For RuSi (CsCl type), the aim is to find the biaxial strain in the (110) plane at which the volume per atom becomes 12.1 Å³, within 0.1 Å³. This was done with PBEsol, using VASP 6.6.1. Keep in mind that we can run it at -1.5, 0, +1.5 and +3 %, and at no other setting.

Starting at +3 %, the result was 12.7 Å³.

The value so far is too high. Since stretching a crystal usually gives it more volume, the next setting belongs on the side that corrects this, so I tried +1.5 %, which gives 12.5 Å³.

The linear estimate from the two latest runs is about −1.5 %. At −1.5 %, the nearest setting available, the result was 12.1 Å³.

This result is close enough to 12.1 Å³, so no further runs are needed. The search took three runs in total.